### Finding the strain along [100] under uniaxial stress that gives Si2GeSnO8 (Immm) a set uniaxial stress

The uniaxial stress of Si2GeSnO8 (Immm) depends on the strain along [100] under uniaxial stress. We look for the setting that gives −9.7 GPa, within 0.9 GPa. Each run uses LAK in VASP 6.6.1. We restrict the search to the settings we can compute, which are -2, -1, +1 and +2 %.

The search starts at +2 %, with a result of 8.3 GPa. Physics points the way here: more stretching needs more tensile stress. With the value too high, we pick −1 %. The result is −4.9 GPa.

We draw a straight line through the last two results. It hits the target near −2.1 %. We run at −2 %, the closest setting, and get −9.9 GPa. This meets the target of −9.7 GPa. The search ends.